**Finding the wanted ionisation energy among films with (11-20) faces**

Which of 8 films with (11-20) faces has an ionisation energy of 5.54 eV, to within 0.05 eV? I answer it with HSE06 in Quantum ESPRESSO, one candidate after another. These values use structures that I first relax with r2SCAN.

From earlier calculations, the candidates have the following values of band gap.

```
candidate	crystal structure	film	band gap (eV)
AlBN2(11-20)	P3m1	7.1 Å	3.6
TiSi3C4(11-20)	P3m1	4.7 Å	0.5
Al2PN(11-20)	P3m1	6.9 Å	2.4
YH2Cl(11-20)	P6/mmm	7.6 Å	2.9
CaZn2P2(11-20)	P-3m1	6.0 Å	1.4
B2PN(11-20)	R3m	7.2 Å	1.2
SrZrO2(11-20)	R3m	5.5 Å	0.3
Al2O3(11-20)	R3m	6.0 Å	5.8
```

For films with (11-20) faces, earlier results show the band gap and the ionisation energy mostly rising together. I use this to pick the next candidate.

For Al2PN(11-20), the first candidate, the ionisation energy comes out at 5.76 eV.

That is too high, so I take a crystal with a smaller band gap next: B2PN(11-20), whose band gap is 1.2 eV. It gives 5.55 eV.

That is within the tolerance, so this is the crystal the search was for.